Target: a mean nearest-neighbour distance of 2.186 Å for MgSn5O6 (P4mm), tolerance 0.002 Å. Variable: biaxial strain in the (001) plane. Calculations: PBE+D3(BJ) in VASP. The set of permitted settings is -1.5, -0.75, 0, +0.75 and +1.5 %. Runs outside this set are not possible.

The search starts at −0.75 %, which gives 2.169 Å. The current value is too low. Since stretching a crystal usually moves its atoms apart, the next run uses 0 %. It gives 2.177 Å.

By a linear estimate, the target lies at about +0.84 %. Running at the nearest available setting, +0.75 %, gives 2.185 Å. The result meets the target of 2.186 Å within tolerance. The search ends after three runs.

The runs are summarized below in the sequence in which they were carried out.

```
strain (%),mean nearest-neighbour distance (Å)
-0.75,2.169
0,2.177
0.75,2.185
```